This record asks which of 11 niobium-doped crystals that contain oxygen has a change in volume per atom of 0.958 %, to within 0.070 %. The change in volume per atom is calculated for one candidate at a time with r2SCAN in the unnamed plane-wave code. For each candidate, the distance to the site's neighbours is already known from earlier calculations and is given here.

```
candidate	crystal structure	defect	mean distance to neighbours (Å)
Hf3TiO8	P-43m	Nb-doped, cell of 48 atoms	1.97
HfGeO4	I4_1/a	Nb-doped, cell of 24 atoms	2.18
Si3GeO8	Cmmm	Nb-doped, cell of 48 atoms	1.99
BiVO4	I4_1/amd	Nb-doped, cell of 36 atoms	1.84
WMoO6	P4/mmm	Nb-doped, cell of 32 atoms	1.96
CdSnO3	R32	Nb-doped, cell of 40 atoms	2.02
SrTa2O6	P4/mmm	Nb-doped, cell of 36 atoms	1.99
Ba2ZrSnO6	Fm-3m	Nb-doped, cell of 40 atoms	2.05
TiO2	I4/m	Nb-doped, cell of 36 atoms	1.90
Ba4Ta2O9	P6_3/m	Nb-doped, cell of 30 atoms	1.88
LaTaO4	Cmc2_1	Nb-doped, cell of 24 atoms	1.99
```

Among niobium-doped crystals that contain oxygen, a larger distance to the site's neighbours has mostly gone with a smaller change in volume per atom in earlier results. The search used this as a guide.

Nb-doped Hf3TiO8 is calculated first and gives 0.537 %. Too low. Moving to a smaller distance to the site's neighbours, the search takes Nb-doped TiO2, at 1.90 Å, which returns 0.959 %. This crystal meets the target within the tolerance, and the search finished after two runs.